# Selecting among crystals that contain indium by Young's modulus

We look for a crystal with a Young's modulus of 81.19 GPa, within 8.00 GPa, among 14 crystals that contain indium. Candidates are calculated one at a time with PBEsol, using Quantum ESPRESSO 7.5. Earlier calculations give the formation energy of each candidate, as listed below.

| candidate | formation energy (eV/atom) |
|---|---|
| GaIn3As3N (Pmm2) | −0.033 |
| AlInCu2O4 (R-3m) | −1.554 |
| AlGa2InO6 (R3) | −2.118 |
| Al3InO6 (R3) | −2.697 |
| La3InC (Pm-3m) | −0.316 |
| In3AsP2 (I-4m2) | −0.199 |
| In2Se2S (Cm) | −0.495 |
| Y2ScInN4 (R-3m) | −1.408 |
| Ga3InSb4 (P-43m) | −0.099 |
| Al2InAsP2 (Imm2) | −0.407 |
| ScInO3 (P6_3/mmc) | −2.590 |
| In3SbAsP (Cm) | −0.135 |
| GaInCu2Se4 (I-4) | −0.427 |
| In2SbP (P-4m2) | −0.087 |

Since earlier results for crystals that contain indium mostly pair a higher formation energy with a lower Young's modulus, the formation energy of each candidate serves as a guide to its Young's modulus. The first candidate is Y2ScInN4, and its Young's modulus comes out at 267.51 GPa. This is too high, so the next candidate has a higher formation energy: GaIn3As3N, whose formation energy is −0.033 eV/atom. It gives 75.40 GPa. The result lies within the tolerance, which makes this the crystal the search set out to find.